# Screening crystals that contain cobalt by quasiparticle mass enhancement

I look for a quasiparticle mass enhancement of 1.39, within 0.07, among 12 crystals that contain cobalt. The calculations are done with PBEsol+DMFT in w2dynamics, one crystal at a time. The geometries used here come from an earlier relaxation with PBEsol, which is a different method. The DMFT results are for the paramagnetic state at 600 K.

Here is the maximum lasting d-shell moment of each candidate, as found in earlier calculations.

\begin{tabular}{lrr}
\hline
candidate & structure & max. lasting moment of a d shell (μB) \\
\hline
Fe3Co4Ni & P-6m2 & 1.43 \\
Mn5CoSi6 & Immm & 1.18 \\
Sc2GaCo & P4/mmm & 0.45 \\
CoNi3Ag4 & R3m & 1.61 \\
Nb2Co7 & C2/m & 0.41 \\
AlCo3 & Cu3Au type & 0.56 \\
Al2Co5 & R-3m & 1.42 \\
Co5Ni4 & I4/mmm & 0.94 \\
Co3Ni4Cu & P2/m & 1.13 \\
Co2AuSn & P4/mmm & 0.56 \\
Co3InN & Pm-3m & 0.51 \\
TiCoGe & P-62m & 0.24 \\
\hline
\end{tabular}

Earlier results for crystals that contain cobalt show that those with a larger maximum lasting d-shell moment mostly have a larger quasiparticle mass enhancement. I use this to guide my choice. Starting with Mn5CoSi6, I get 2.61. That is too high, so I turn to a crystal with a smaller maximum lasting d-shell moment: TiCoGe, at 0.24 μB. It gives 1.38. That meets the target 1.39 within the tolerance, so the search ends with this crystal.